## Mean nearest-neighbour distance of Ga3In5Se5S3 (Pm) as a function of biaxial strain in the (001) plane

The aim here is to find the biaxial strain in the (001) plane at which Ga3In5Se5S3 (Pm) has a mean nearest-neighbour distance of 2.499 Å, within 0.001 Å. The mean nearest-neighbour distance was calculated with r2SCAN+D3(BJ) in VASP. Only the settings 0, +1, +2 and +3 % are accessible in these calculations.

The search begins at 0 %, with a result of 2.490 Å.
At this point the value is too low. It is known that stretching a crystal usually moves its atoms apart. Following this, we chose +1 %, which gives 2.499 Å.
With this, the target of 2.499 Å is met within the tolerance, and the search is finished after two runs.